Calculations with PBEsol in VASP determine at which strain along [0001] under uniaxial stress the density of VAlC2 (P3m1) reaches 4.078 g/cm³, to within 0.005 g/cm³. Only the settings -2, -1, 0, +1 and +2 % can be computed.

The first run, at -2 %, gives 4.101 g/cm³.

The value so far is too high. Since stretching a crystal usually lowers its density, the next run uses 0 %, which gives 4.054 g/cm³.

A straight line through the two latest results meets the target near -1.0 %, so the next run uses -1 % and gives 4.077 g/cm³.

The result lies close enough to 4.078 g/cm³, within the tolerance, and the search is complete.